At which biaxial strain in the (001) plane does the volume per atom of LaCo2Ge2 (I4/mmm) come to 16.995 Å³, within 0.010 Å³? Calculations with PBE in VASP 6.6.1 answer this. Runs can only be set up at the following settings: -2.25, -1.5, -0.75 and 0 %.

The search begins at 0 %, which gives 17.260 Å³.

So far the result is too high, and it is known that stretching a crystal usually gives it more volume. The search therefore continues with -1.5 % and obtains 17.077 Å³.

Next, a linear estimate from the last two runs gives about -2.17 %, so the run is made at -2.25 %. It gives 16.999 Å³.

With this, the result is within the tolerance and we stop after three runs.

The table below lists every run described above, in the order in which they were made.

\begin{tabular}{lr}
\hline
strain (\%) & volume per atom (Å³) \\
\hline
0 & 17.260 \\
-1.5 & 17.077 \\
-2.25 & 16.999 \\
\hline
\end{tabular}